Searching crystals that contain zirconium for a wanted maximum zone-centre phonon frequency without LO shift

Which of these 17 crystals that contain zirconium has a maximum zone-centre phonon frequency without LO shift of 667.4 cm⁻¹, within 20.0 cm⁻¹? We calculate the maximum zone-centre phonon frequency without LO shift for one candidate at a time, using PET-OMAD-S in UPET 0.3.1.

Before we start, it helps to look at the mean nearest-neighbour distance of each candidate. These values come from earlier calculations:

| candidate | structure | mean nearest-neighbour distance (Å) |
|---|---|---|
| ZrTaGe2 | Pmmm | 2.6739 |
| Zr2HfCN2 | Imm2 | 2.2725 |
| Zr3MoC4 | C2/m | 2.2529 |
| Zr5SiN8 | F-43m | 2.0081 |
| ZrRu | CsCl type | 2.7968 |
| ZrMoO4 | P2_1 | 2.0311 |
| ZrZnCu2S4 | I-42m | 2.3006 |
| ZrSi3Ge2C2 | Cmm2 | 2.0533 |
| ZrNbSiGe | Pmmm | 2.6403 |
| ZrHfGe2 | P4/mmm | 2.6930 |
| ZrNi | Cmcm | 2.6174 |
| Ba3Zr2Te3S4 | I4mm | 2.7560 |
| Zr3HfSi4 | Pmmm | 2.7248 |
| Zr2Hf5C7 | C2/m | 2.3060 |
| SrZrSi2Ge2 | Imm2 | 2.5795 |
| ZrHfN2 | P-6m2 | 2.2531 |
| ZrInAu2 | Heusler | 2.9074 |

Earlier results for crystals that contain zirconium show that those with a larger mean nearest-neighbour distance mostly have a lower maximum zone-centre phonon frequency without LO shift. We use this to guide our choice.

The first candidate is SrZrSi2Ge2, which gives 420.5 cm⁻¹.

The value is below the target. We move to a smaller mean nearest-neighbour distance and pick Zr3MoC4, with 2.2529 Å, which gives 677.0 cm⁻¹.

We have found our crystal, so the search is finished.